In this example, the question is at which biaxial strain in the (001) plane the strain normal to the plane of SrSnO3 (I4/mcm) reaches 2.227 %, within 0.200 %. To answer it, we run calculations with rigid-ion Morse in LAMMPS. Before you choose, check which settings are available. The calculations exist only for -3, -1.5, +1.5 and +3 %.

At +1.5 %, the first run comes out at -0.934 %. So far the value is too low. Since a crystal that is stretched in a plane usually gets thinner across it, the next setting should lie on the side this points to, so we try -3 %. It gives 2.212 %. This result is close enough to the target of 2.227 %, and the search stops here after two runs.